Search for the biaxial strain in the (0001) plane that gives Y2GeSb2Te7 (P3m1) a target minimum direct gap

The question is at which biaxial strain in the (0001) plane the minimum direct gap of Y2GeSb2Te7 (P3m1) reaches 0.60 eV, within 0.01 eV. Calculations with rev-vdW-DF2 in Quantum ESPRESSO answer it. Runs are possible only at the following settings: -3, -1.5, 0, +1.5 and +3 %.

At 0 %, the first run gives 0.58 eV. The value is too low. A single run cannot show the direction. So a second run is made at +3 %, giving 0.41 eV. The result moved away from the target. So the search turns to −1.5 %, on the other side. It gives 0.60 eV. This matches the target of 0.60 eV closely enough. The search ends.